Identification among crystals of space group P3m1 of a crystal with a given formation energy

From a set of 10 crystals of space group P3m1, a crystal with a formation energy of -0.394 eV/atom (tolerance 0.080 eV/atom) is sought. The calculations are carried out with revPBE+D3(BJ) in VASP 6.6.1, for one candidate at a time.

The table below shows the mean nearest-neighbour distance of each candidate, as obtained in earlier calculations.

\begin{tabular}{lr}
\hline
candidate & mean nearest-neighbour distance (Å) \\
\hline
Ge3Pb & 2.574 \\
Al2Ga3InSb6 & 2.658 \\
Al2Ga3InN6 & 1.934 \\
SiGe3O8 & 1.692 \\
Si3GeO8 & 1.624 \\
CaZn5O6 & 2.004 \\
SiGe3 & 2.420 \\
Al2Ga3InP6 & 2.357 \\
MgZnO2 & 1.978 \\
Al2Ga3InAs6 & 2.457 \\
\hline
\end{tabular}

Earlier results for crystals of space group P3m1 show that those with a larger mean nearest-neighbour distance mostly have a higher formation energy. This trend guides the choice of the next candidate.

1. Al2Ga3InAs6 is taken as the starting candidate, and its formation energy is found to be -0.261 eV/atom.
2. With the value too high, SiGe3 is chosen next for its smaller mean nearest-neighbour distance of 2.420 Å. The calculation returns 0.030 eV/atom.
3. With SiGe3, the value departs from the target rather than approaching it, so the mean nearest-neighbour distance cannot be the sole guide. The search is continued. With the value too high, Al2Ga3InP6 is chosen next for its smaller mean nearest-neighbour distance of 2.357 Å. The calculation returns -0.361 eV/atom.

With this result inside the tolerance, the crystal sought has been found after three runs.